Finding a target density of states near the Fermi level among sheets that contain molybdenum

Question: which of 12 sheets that contain molybdenum has a density of states near the Fermi level of 0.309 states/eV per atom, within 0.010 states/eV per atom? Density of states near the Fermi level was calculated one candidate at a time with PBE+D3(BJ) in GPAW.

Known mean nearest-neighbour distances from earlier calculations, per candidate:

| candidate | form | mean nearest-neighbour distance (Å) |
|---|---|---|
| MoTe2 | 2 layers | 2.725 |
| MoSnS4 | single layer | 2.453 |
| TaMo3Te7Se | single layer | 2.717 |
| WMoTe4 | single layer | 2.735 |
| NbMo2S6 | 2 layers | 2.410 |
| NbMoSe4 | single layer | 2.551 |
| TaMoSe4 | 2 layers | 2.554 |
| Mo4Te7S | 2 layers | 2.664 |
| Ta2Mo2Te5Se3 | single layer | 2.677 |
| TaMoAs2I2 | 2 layers | 2.636 |
| WMoAs2I2 | 2 layers | 2.642 |
| ZrMo2S6 | 2 layers | 2.423 |

Among sheets that contain molybdenum, a larger mean nearest-neighbour distance has mostly gone with a lower density of states near the Fermi level in earlier results, so the search uses that.

The first run, for Mo4Te7S, gives 0.327 states/eV per atom.

That is above target. Next is Ta2Mo2Te5Se3, with a larger mean nearest-neighbour distance of 2.677 Å. Result: 0.419 states/eV per atom.

Ta2Mo2Te5Se3 breaks the expected trend, which shows that mean nearest-neighbour distance does not account for everything. Since the value is too high, a larger mean nearest-neighbour distance is needed. WMoTe4, with 2.735 Å, gives 0.194 states/eV per atom.

A straight line through the last two results puts the target at a mean nearest-neighbour distance of about 2.705 Å. The closest remaining candidate is TaMo3Te7Se (2.717 Å), which gives 0.326 states/eV per atom.

Above target, so the next candidate has a larger mean nearest-neighbour distance: MoTe2 at 2.725 Å. It gives 0.312 states/eV per atom.

This crystal meets the target within the tolerance. Total: five runs.